This search looks among 12 crystals of two elements for one with a minimum direct gap of 1.935 eV, within 0.100 eV. Candidates are calculated one by one with PBEsol+D3 in GPAW. The table below shows the volume per atom for each candidate. The values come from earlier calculations.

| candidate | volume per atom (Å³) |
|---|---|
| InSe (C2/m) | 24.9 |
| Li3Sb (P6_3/mmc) | 18.6 |
| GaAs (zinc blende) | 22.6 |
| InTe (P6_3/mmc) | 33.9 |
| La2O3 (P-3m1) | 15.8 |
| GaN (wurtzite) | 11.7 |
| ZnTe (wurtzite) | 27.0 |
| AlAs (zinc blende) | 22.6 |
| Lu2O3 (P-3m1) | 12.4 |
| Bi2S3 (R-3m) | 24.5 |
| GaSe (P6_3/mmc) | 23.8 |
| MgSe (rock salt) | 19.8 |

Earlier results for crystals of two elements show a trend. Those with a larger volume per atom mostly have a smaller minimum direct gap. We use this to guide the choice.

For Lu2O3, the first candidate, the calculated minimum direct gap is 3.847 eV. Since the value is too high, we move to a larger volume per atom. The candidate is GaAs (22.6 Å³), which gives 0.507 eV. A straight line through the last two points suggests a volume per atom of about 18.2 Å³. The candidate left that comes nearest is Li3Sb, with 18.6 Å³. It gives 1.956 eV. This crystal meets the target. The search took three runs.